I look for a formation energy of -1.2518 eV/atom, within 0.1000 eV/atom, among 11 crystals that contain molybdenum. The calculations are done with LDA in Quantum ESPRESSO, one crystal at a time.

I start from the mean nearest-neighbour distance of the candidates, which is known from earlier calculations:

\begin{tabular}{lrr}
\hline
candidate & structure & mean nearest-neighbour distance (Å) \\
\hline
RbMo2O6 & Fd-3m & 2.048 \\
TaNbW2Mo2 & Amm2 & 2.698 \\
MoN & P6\_3/mmc & 2.134 \\
AlCu2Mo3 & P4/mmm & 2.611 \\
Mn3AuIrMo3 & Pm & 2.508 \\
Ba2ZnMoO6 & Fm-3m & 2.112 \\
CrWMo6N8 & Pm & 2.102 \\
MoN & NiAs type & 2.141 \\
ZrMoN2 & P-3m1 & 2.192 \\
TaCuWMo3 & R3m & 2.642 \\
Na2MoO4 & spinel & 1.928 \\
\hline
\end{tabular}

For crystals that contain molybdenum, I know from earlier results that the formation energy mostly rises with the mean nearest-neighbour distance. Where I need a higher formation energy, I pick a candidate whose mean nearest-neighbour distance is larger.

For TaCuWMo3, the first candidate, I find 0.1819 eV/atom. Too high, then. I move to ZrMoN2, whose mean nearest-neighbour distance is smaller at 2.192 Å, and get -1.2651 eV/atom. ZrMoN2 meets the target of -1.2518 eV/atom with -1.2651 eV/atom, after two runs.